**Search among crystals of space group Amm2 for a target volume per atom**

The aim was to find, among 11 crystals of space group Amm2, one whose volume per atom is 13.3 Å³ to within 0.6 Å³. I used r2SCAN in VASP and calculated one candidate at a time. Below, each candidate is listed with its known mean atomic mass.

| candidate | mean atomic mass (u) |
|---|---|
| AlGa3As3P | 61.5 |
| Sc6AlIn3N10 | 39.1 |
| HfGeO3 | 59.8 |
| Al2In2SbAs3 | 78.8 |
| TiAl3CuPt | 64.6 |
| AlGa3BiAs3 | 83.7 |
| In7Au4Sb | 142.8 |
| Al2In4B2Sb3As5 | 79.7 |
| IrWO5 | 65.2 |
| AlGaIn6Se8 | 88.6 |
| ZrTiTa2Si2 | 92.9 |

I relied on a trend seen in earlier results for crystals of space group Amm2: where the mean atomic mass is higher, the volume per atom is mostly larger as well. My first calculation was for Sc6AlIn3N10. The result is 11.6 Å³. Too low, so I looked for a higher mean atomic mass and took HfGeO3 (59.8 u). The result is 13.7 Å³. This crystal meets the target of 13.3 Å³, and I ended the search here.